For 9 crystals that contain nitrogen I look for a band gap of 2.52 eV, allowing 0.10 eV. The band gap is calculated in GPAW with SCAN, one candidate after another. The structures used here had been relaxed beforehand with r2SCAN, not with the method of the calculations themselves.

Each candidate's mean atomic mass is given below. These values are known before the search starts.

```
candidate  structure  mean atomic mass (u)
HfWN2          P-6m2                    98
ZnAlNO        Pmc2_1                    31
NaSnN         P6_3mc                    52
Nb2W3C2N3      P-6m2                    80
InSiCN          P3m1                    42
Cu3N       ReO3 type                    51
TiSiN2O           Cc                    24
AlIn2As2N      I-4m2                    70
Li3N       ReO3 type                     9
```

The choice is guided by a trend seen earlier for crystals that contain nitrogen. Where the mean atomic mass is higher, the band gap is mostly smaller. The first candidate is HfWN2, and its band gap comes out as 0.00 eV. The value falls short of the target. Next comes ZnAlNO, with a lower mean atomic mass of 31 u, and it gives 2.45 eV. This crystal meets the target of 2.52 eV, so the search ends here.